I look for the pressure that gives ZnS (P6_3mc) a lattice parameter c of 18.587 Å, within 0.020 Å. Method: r2SCANh, run in VASP 6.6.1. My choice is limited to 0, 1.5, 3 and 4.5 GPa.

I begin with 0 GPa and get 18.695 Å.

The value so far is too high. Since pressure usually shortens the lattice parameters, I moved to 3 GPa, which gave 18.464 Å.

Drawing a straight line through the last two results, I expect the target at about 1.4 GPa. At 1.5 GPa, the nearest setting, the result is 18.577 Å.

That is within the tolerance, so I stop here.

I collect all runs in the table below, earliest first.

| pressure (GPa) | c (Å) |
|---|---|
| 0 | 18.695 |
| 3 | 18.464 |
| 1.5 | 18.577 |